Finding a match for a specified mean nearest-neighbour distance among crystals of three elements

To find a crystal among 12 crystals of three elements whose mean nearest-neighbour distance equals 2.4205 Å within 0.0300 Å, we calculated the mean nearest-neighbour distance candidate by candidate using rev-vdW-DF2 in VASP 6.6.1.

The table below gives the known mean atomic mass for every candidate.

| candidate | structure | mean atomic mass (u) |
|---|---|---|
| ZnSnS2 | P-6m2 | 62.05 |
| Zr5Te4Se6 | P3m1 | 96.02 |
| CdGeSe2 | I4/mcm | 85.75 |
| NiPb3Te4 | R3m | 148.84 |
| GeSnO2 | Pmc2_1 | 55.83 |
| ReWS4 | P-3m1 | 83.05 |
| CdSe4S | Pmn2_1 | 76.73 |
| W2S3O3 | Cmm2 | 63.98 |
| VReS4 | P-6m2 | 60.90 |
| N2ClO | R-3m | 19.87 |
| Mo4Te5S3 | Cm | 93.17 |
| Ti4Se7S | P3m1 | 64.69 |

Earlier results for crystals of three elements show that those with a higher mean atomic mass mostly also have a larger mean nearest-neighbour distance, and this trend guided the choice among the candidates.

The initial calculation, for Zr5Te4Se6, gives 2.7648 Å. This is above the target, so we turned to a crystal with a lower mean atomic mass, namely ZnSnS2 (62.05 u), which gives 2.4281 Å. Its value matches the target of 2.4205 Å within the tolerance, so this is the crystal that was sought.